Calculations with HSE06 in VASP are used to establish the share of O replaced by H that gives ZnO (zinc blende) a maximum gap near the Fermi level of 3.249 eV, to within 0.040 eV. The available settings are restricted to 0, 6.25, 12.5 and 25 %.

The search is begun at 6.25 %, where 2.752 eV is found. The value is below the target, and the direction of change is not yet known, so 0 % is tried next. It gives 2.368 eV. A straight line through the last two runs reaches the target at about 14.3 %. The nearest available setting, 12.5 %, gives 2.977 eV. The result moved toward the target without reaching it. Continuing to 25 % gives 3.236 eV. The result agrees with the target, 3.249 eV, to within the tolerance. The search is therefore stopped.

All runs are summarised in the following table, in chronological order.

```json
[
  {"share replaced (%)": 6.25, "max. gap near the Fermi level (eV)": 2.752},
  {"share replaced (%)": 0, "max. gap near the Fermi level (eV)": 2.368},
  {"share replaced (%)": 12.5, "max. gap near the Fermi level (eV)": 2.977},
  {"share replaced (%)": 25, "max. gap near the Fermi level (eV)": 3.236}
]
```